To find the biaxial strain in the (001) plane that brings the mean nearest-neighbour distance of FeSiGe (Fmmm) to 2.493 Å (within 0.003 Å), I ran a series of MACE-MPA-0 calculations with MACE. For this one, runs can be done at -1.5, 0, +1.5 and +3 % and nowhere in between.

The first run, at +3 %, gives 2.504 Å.

At this point the result is too high. The physics helps here: stretching a crystal usually moves its atoms apart. So +1.5 % is the sensible next step, and it returns 2.492 Å.

The result is within the tolerance around the target, which ends the search after two runs.

An interpolation between the runs puts exactly 2.493 Å near +1.62 %.